The search looks for the biaxial strain in the (0001) plane that brings the in-plane stress of La3Ag3Si2Ge (P-6) to -1.083 GPa within 0.100 GPa, using PBEsol calculations in VASP. Calculations can be run at -1, -0.5, +0.5 and +1 % and at no other settings.

Run 1 at -0.5 %: -0.552 GPa. The current value is too high. Since more stretching needs more tensile stress, the next run uses -1 %, which gives -1.091 GPa. The tolerance is met, which completes the search after two runs.